Our question: among 12 crystals that contain zinc, which one has a band gap of 4.029 eV, to within 0.200 eV? Each candidate is calculated separately with PBEsol in CP2K 2026.2. Before these calculations, the crystal structures had been relaxed with a different method, PBE. Each candidate's mean atomic mass is known in advance and appears in the table.

| candidate | mean atomic mass (u) |
|---|---|
| MgZn4S5 (I-4m2) | 45 |
| Zn8Te3Se3S2 (Pm) | 75 |
| ZnPtSn2 (P-3m1) | 124 |
| ZnSnO3 (C2/m) | 46 |
| MgZnSn2O6 (R3) | 42 |
| Zn2NiAu (P4/mmm) | 97 |
| Ba2ZnMoO6 (Fm-3m) | 53 |
| ZnSnN2 (F-43m) | 53 |
| ZnCd3Te2Se2 (Cmm2) | 102 |
| MgHf2ZnO6 (R3) | 54 |
| ZnCdSnO4 (Pmma) | 51 |
| MgZnSi2O6 (R3) | 24 |

Earlier results for crystals that contain zinc show that those with a higher mean atomic mass mostly have a smaller band gap. We can use this to guide our choice.

The first candidate is ZnCdSnO4, and its band gap comes out as 0.276 eV. Too low. The next candidate should have a lower mean atomic mass, so we take MgZnSi2O6, at 24 u, and get 4.105 eV. This is within the tolerance of the target, so this crystal is the one we were looking for.